# Which of the crystals that contain zirconium meets the bulk modulus requirement

We calculate the bulk modulus of 11 crystals that contain zirconium one by one with PET-OMat-S in UPET until one lands within 4 GPa of 216 GPa. For each candidate, the formation energy is known from earlier calculations and appears in the following table.

| candidate | structure | formation energy (eV/atom) |
|---|---|---|
| ZrTiAs2 | P3m1 | -1.022 |
| Zr2Ta3CrN6 | P3m1 | -1.003 |
| ZrHf2CN2 | C2/m | -1.584 |
| ZrHfSi2 | Pmc2_1 | -0.877 |
| Zr6HfRuN8 | P2/m | -1.521 |
| Zr6C5N | C2/m | -1.100 |
| ZrCo6Si2Ge4 | P-6m2 | -0.429 |
| Zr2NiPt | P4/mmm | -0.645 |
| ZrHf3Al4N8 | P-3m1 | -1.208 |
| Zr3Hf3C2N4 | Pm | -1.573 |
| Zr5TaSi2C4 | P-3m1 | -0.826 |

Within crystals that contain zirconium, a higher formation energy mostly means a lower bulk modulus, as earlier results show. This trend steers the selection. We start with Zr5TaSi2C4, which gives 171 GPa. Too low. The next choice is ZrHf3Al4N8, with a lower formation energy of -1.208 eV/atom, and it returns 234 GPa. The straight line through the two latest results hits the target near a formation energy of -1.099 eV/atom. Zr6C5N, at -1.100 eV/atom, is the nearest remaining choice and returns 218 GPa. This crystal fits the target of 216 GPa, and the search stops here.